The share of Ac replaced by La is sought at which Ac (fcc) has a density of 8.3 g/cm³ (tolerance 0.1 g/cm³). Runs are done with PET-OMat-S in UPET. No settings other than 0, 25, 50, 75 and 100 % can be run.

The first run, at 25 %, gives 7.9 g/cm³. The result lies below the target. A second run at 50 % is made to find the direction and yields 7.4 g/cm³. A straight line through the two latest points meets the target near 5 %, so 0 % is chosen. Result: 8.3 g/cm³. The search ends here, since the result is close enough to the target. Total: three runs.